Which biaxial strain in the (001) plane gives TiNbCo4 (F-43m) an in-plane stress of 1.74 GPa, within 0.30 GPa? We address this with SevenNet-l3i5 calculations in SevenNet. Calculations are available only at -1.5, -0.75, +0.75 and +1.5 %.

Our first run uses −0.75 % and returns −1.69 GPa. The current result is too low. It is known that more stretching needs more tensile stress. This points to +0.75 %, which yields 1.66 GPa. The search is complete after two runs, as this result lies within the tolerance.